Share of N replaced by P as a means of setting the lattice parameter a of TaNb3N4 (Pmm2)

The aim is to find the share of N replaced by P at which TaNb3N4 (Pmm2) has a lattice parameter a of 3.047 Å, to within 0.020 Å. Calculations were carried out with r2SCAN in VASP 6.6.1. The available settings are limited to 0, 25, 75 and 100 %.

Starting at 0 %, the calculation returns 2.950 Å. With the first run at the outermost setting and its value too low, only settings on the opposite side are left to consider. The next run, at 25 %, gives 3.052 Å. This result is close enough to the target, within the stated tolerance, and the search ends at this point.